## Searching among crystals that contain indium for a wanted Young's modulus

Target: a Young's modulus of 43.7 GPa, with a tolerance of 2.0 GPa. Candidates: 11 crystals that contain indium. Each is calculated in turn with PBEsol in VASP 6.6.1. The table below lists the formation energy for each candidate, taken from earlier calculations.

```json
[
  {"candidate": "AlIn2SbAs2 (I-4m2)", "formation energy (eV/atom)": -0.1886},
  {"candidate": "GaInTeS (Pmn2_1)", "formation energy (eV/atom)": -0.3609},
  {"candidate": "In4Sb3N (P-4m2)", "formation energy (eV/atom)": 0.1540},
  {"candidate": "BaIn2P2 (P6_3/mmc)", "formation energy (eV/atom)": -0.6004},
  {"candidate": "AlGa2In3Sb6 (C222)", "formation energy (eV/atom)": -0.0827},
  {"candidate": "In6As5P (P3m1)", "formation energy (eV/atom)": -0.1916},
  {"candidate": "GaInCu2S4 (I-42m)", "formation energy (eV/atom)": -0.5618},
  {"candidate": "Al4GaInP6 (P3m1)", "formation energy (eV/atom)": -0.4674},
  {"candidate": "AlInAsP (Pm)", "formation energy (eV/atom)": -0.3364},
  {"candidate": "Ga2In3P5 (Imm2)", "formation energy (eV/atom)": -0.2674},
  {"candidate": "GaIn2P3 (I-4m2)", "formation energy (eV/atom)": -0.2470}
]
```

Earlier results for crystals that contain indium point to a trend. A higher formation energy mostly comes with a lower Young's modulus, so we pick candidates accordingly.

First up is Al4GaInP6, which gives 111.8 GPa. The value is above the target. A higher formation energy is therefore sought, and In4Sb3N (0.1540 eV/atom) is calculated next, giving 43.4 GPa. This crystal meets the target, and the search ends after two runs.